This memo records a search for the biaxial strain in the (0001) plane at which Al2O3 (R-3c) reaches a mean nearest-neighbour distance of 1.839 Å, give or take 0.002 Å. All runs use LDA in GPAW. Runs are available only at -3.6, -2.4, -1.2 and 0 %.

The first run, at 0 %, gives 1.851 Å. Status: the value is too high. From physics, stretching a crystal usually moves its atoms apart. I therefore ran -1.2 % next, which returned 1.838 Å.

The result is within tolerance of the target, so no further runs are needed. Total: two runs. By interpolation, the setting for exactly 1.839 Å is close to -1.11 %.